Which of 12 indium vacancies in crystals that contain arsenic reaches a defect formation energy of 2.22 eV? A deviation of up to 0.07 eV is accepted. The candidates are calculated one after the other, using PET-OMat-S in UPET. Known values of the outward shift of the neighbours from earlier calculations are listed for all candidates.

| candidate | crystal structure | defect | mean outward shift of neighbours (Å) |
|---|---|---|---|
| Ga2In2AsP3 | R3m | In vacancy (next to 4 P), cell of 31 atoms | -0.202 |
| In7As6P | R3 | In vacancy (site 1 of 3), cell of 27 atoms | -0.223 |
| Al3In3As5P | P3m1 | In vacancy (site 1 of 3), cell of 35 atoms | -0.136 |
| GaInAsN | R3m | In vacancy, cell of 27 atoms | 0.393 |
| AlIn3AsP3 | Pm | In vacancy (site 1 of 3), cell of 31 atoms | -0.171 |
| AlIn2Sb2As | P3m1 | In vacancy (next to 1 As and 3 Sb), +2% biaxial strain in the (0001) plane, cell of 23 atoms | -0.375 |
| AlIn2AsP2 | P3m1 | In vacancy (next to 1 As and 3 P), cell of 23 atoms | -0.215 |
| GaIn2As3 | P3m1 | In vacancy (site 2 of 2), cell of 23 atoms | -0.261 |
| In6Sb5As | P3m1 | In vacancy (site 1 of 6), cell of 35 atoms | -0.375 |
| In4Sb3As | P-43m | In vacancy, cell of 31 atoms | -0.416 |
| In3SbAsP | Cm | In vacancy (next to 2 As, 1 P and 1 Sb), cell of 35 atoms | -0.350 |
| AlGa2InAs4 | P-4m2 | In vacancy, cell of 63 atoms | -0.383 |

Earlier results cover indium vacancies in crystals that contain arsenic. Within this group, the defect formation energy is mostly higher when the outward shift of the neighbours is larger. This trend guides the next choice.

Run 1: the In vacancy in AlGa2InAs4. Result: 2.31 eV. The value lies above the target. So the next candidate should have a smaller outward shift of the neighbours. The In vacancy in In4Sb3As is chosen, at -0.416 Å. Its result is 2.23 eV. This is the crystal looked for. The search concludes.